The question is at which thickness of a film with (100) faces the work function of RuO2 (rutile) reaches 5.777 eV, within 0.002 eV. I answered it with r2SCAN calculations in GPAW. We can run the calculations at 4.5, 6.7, 8.9 and 11.2 Å and at no other setting.

Starting at 11.2 Å, the result is 5.810 eV. The first result, taken at the outermost setting, exceeded the target. The search can only move one way from there, so 6.7 Å followed, giving 5.771 eV.

With the target between the values at 6.7 Å and 11.2 Å, the next setting is 8.9 Å. The result there is 5.777 eV. This is close enough to 5.777 eV, and the search ends after three runs.

Below is each run in turn, in the same order as in the text above.

```
thickness (Å)  work function (eV)
11.2                        5.810
6.7                         5.771
8.9                         5.777
```